I looked for a crystal among 13 crystals with the fcc structure whose longitudinal speed of sound is 4.84 km/s, allowing 0.10 km/s either way, using PET-MAD-S 1.6 in UPET on one candidate at a time. The mean nearest-neighbour distance of each candidate is known from earlier calculations:

| candidate | mean nearest-neighbour distance (Å) |
|---|---|
| Cu | 2.53 |
| Ir | 2.72 |
| Rh | 2.69 |
| Au | 2.93 |
| Hf | 3.17 |
| Zr | 3.22 |
| Re | 2.75 |
| Ru | 2.68 |
| Pd | 2.76 |
| Fe | 2.40 |
| Mg | 3.19 |
| Ti | 2.93 |
| Al | 2.82 |

For crystals with the fcc structure, earlier results suggest that the longitudinal speed of sound is mostly lower when the mean nearest-neighbour distance is larger. I pick the next candidate with this in mind.

The first candidate is Rh, and its longitudinal speed of sound comes out as 5.92 km/s. Too high, so I move to a larger mean nearest-neighbour distance and pick Au (2.93 Å). The result is 2.83 km/s. The last two results define a straight line that reaches the target at a mean nearest-neighbour distance of about 2.77 Å. Of the candidates not yet calculated, Pd (2.76 Å) is closest, and its result is 4.37 km/s. Drawing a straight line through the two most recent results, the target corresponds to a mean nearest-neighbour distance of roughly 2.71 Å. Of the candidates left, Ir (2.72 Å) is nearest, and its result is 4.81 km/s. I stop at Ir, which gives 4.81 km/s, close enough to 4.84 km/s. I needed four runs.